At which biaxial strain in the (100) plane does the band gap of WMoSe2S2 (Cm) reach 1.071 eV, within 0.020 eV? We answer this with GFN1-xTB calculations in tblite 0.8.0. Only the settings -1, -0.5, 0, +0.5 and +1 % are admissible for the calculations.

At +1 %, the initial calculation yields 0.695 eV.

The first run used a setting at one end of the available range and gave a value below the target, so only settings on one side remain. The next run, at 0 %, gives 0.873 eV.

Linear estimation from the two latest runs gives about -1.11 %. The nearest available setting is -1 %, which returns 1.060 eV.

This value falls inside the tolerance, which concludes the search.